### Determination of the strain along [100] under uniaxial stress required for a target mean nearest-neighbour distance in Zr2HfPdSi4 (Pm)

Calculations at the MACE-MPA-0 level with MACE 0.3.16 were used to find the strain along [100] under uniaxial stress for which the mean nearest-neighbour distance of Zr2HfPdSi4 (Pm) equals 2.544 Å to within 0.001 Å. Only the settings 0, +1.2, +2.4 and +3.6 % could be sampled in the calculations.

At +3.6 %, a value of 2.572 Å was obtained.
The value obtained so far was too high. Since stretching a crystal usually moves its atoms apart, the search moved to +1.2 %, which gave 2.553 Å.
A linear estimate based on the last two results places the target near +0.1 %. The closest available setting is 0 %, at which 2.544 Å was obtained.
Agreement within the tolerance was thereby reached after three runs, and the search was ended.